The target is a minimum optical phonon frequency of 189.23 cm⁻¹ for NbMoN2 (P-6m2), within 0.50 cm⁻¹. The corresponding pressure is located by a sequence of PBEsol calculations in the unnamed code. Calculations can be carried out only at 0, 2.5, 5, 7.5 and 10 GPa.

Starting at 5 GPa, the calculation returns 190.59 cm⁻¹. The first result lies above the target, but the direction in which to proceed cannot be inferred from one run. At 2.5 GPa, the value is 188.13 cm⁻¹. No available setting meets the tolerance. The neighbouring settings 2.5 GPa and 5 GPa bracket the target of 189.23 cm⁻¹, and of these 2.5 GPa comes closest, with 188.13 cm⁻¹. Interpolating linearly between them gives an estimate of about 3.6 GPa.